**Screening crystals that contain hafnium by formation energy**

Among 15 crystals that contain hafnium, one with a formation energy of −3.160 eV/atom is sought, within 0.100 eV/atom. The candidates are calculated one by one with PBE in VASP.

For reference, the table gives the volume per atom of all candidates. The numbers are from earlier calculations.

```
candidate      structure  volume per atom (Å³)
ZrHfO4              Cmmm                 12.89
Hf4As2BrClO4          P1                 16.48
Hf3SiO8             Pmm2                 11.02
LaHfAlPbO6         F-43m                 12.57
KLaHf2Se6         P4/mmm                 28.12
ZrHf2CN2            C2/m                 12.13
HfTi2IrSi4            Pm                 15.18
HfHgSbN             P3m1                 25.99
Hf3N2                R3m                 13.99
HfGeO4              Pmmm                 11.40
HfMoC               P3m1                 14.19
HfAg3         Cu3Au type                 19.04
ZrHf2NbO8           C222                 14.06
HfNiSi2           P4/mmm                 14.35
Hf2WSnS8            C2/m                 23.27
```

Candidates are chosen with one trend in mind. In earlier results for crystals that contain hafnium, those with a larger volume per atom mostly show a higher formation energy. Candidate one is HfTi2IrSi4. Its calculated formation energy is −0.624 eV/atom. This lies above the target. Next is Hf3SiO8, whose volume per atom is smaller, at 11.02 Å³. Its result is −3.105 eV/atom. This crystal reaches −3.160 eV/atom within the tolerance. The search stops here.